### Searching crystals that contain cobalt for a crystal with a wanted density

Which of 8 crystals that contain cobalt has a density of 7.31 g/cm³, within 0.09 g/cm³? We calculate the density one candidate at a time with PBE in the unnamed code.

The table below gives the known mean atomic mass of every candidate.

| candidate | mean atomic mass (u) |
|---|---|
| MnCoNiPd (Pmmm) | 69.7 |
| HfCoNiSi2 (I-4m2) | 70.5 |
| HfCoSi2 (Pmmm) | 73.4 |
| CoNiP2 (P-3m1) | 44.9 |
| VCo4Ni3Si4 (Pm) | 47.9 |
| Co2NiPtSi4 (Pm) | 60.5 |
| AlFe2Co (P4/mmm) | 49.4 |
| AlCo8W3 (R3m) | 87.5 |

Earlier results for crystals that contain cobalt show that those with a higher mean atomic mass mostly have a higher density, which guides our choice among them. The first candidate is AlCo8W3, with a density of 12.07 g/cm³. The result is above the target. Next is AlFe2Co, with a lower mean atomic mass of 49.4 u, giving 6.88 g/cm³. Since the value falls short, we try Co2NiPtSi4, whose mean atomic mass is higher at 60.5 u. It gives 7.86 g/cm³. No crystal matching the target of 7.31 g/cm³ was found. Following the search rule, the results point to a mean atomic mass between 49.4 u and 60.5 u, yet no untried candidate lies in that interval. The closest result was for AlFe2Co, at 6.88 g/cm³.